**Finding the strain along [100] under uniaxial stress at which Y2Sc3N5 (C2/m) attains a chosen mean nearest-neighbour distance**

I sought the strain along [100] under uniaxial stress at which the mean nearest-neighbour distance of Y2Sc3N5 (C2/m) reaches 2.2485 Å within 0.0006 Å, using PET-OMAD-S calculations in UPET. Calculations can be carried out only at the following settings: -3, -1.5, 0, +1.5 and +3 %.

My first run used 0 % and gave a value of 2.2430 Å.

It is known that stretching a crystal usually moves its atoms apart. As my value so far was too low, I moved to +3 %, where the calculation gave 2.2482 Å.

This lies within the tolerance around the target of 2.2485 Å, so I ended the search after two runs.